We want to find the strain along [1-100] under uniaxial stress at which CrNiO3 (R3c) has a transverse strain of 0.553 %, give or take 0.050 %. To do so, we run calculations with PBEsol in VASP 6.6.1. The calculations can only be carried out at a fixed set of settings, namely -1.5, -0.75, +0.75 and +1.5 %.

We begin at +1.5 %, which gives -0.514 %. It is known that a crystal that is stretched in one direction usually shrinks across it. Because the result obtained so far is too low, the next run uses -0.75 %, and it yields 0.279 %. A straight line through the last two runs reaches the target at about -1.53 %. The nearest available setting is -1.5 %, which gives 0.524 %. That result lies within the tolerance, and the search ends here, after three runs.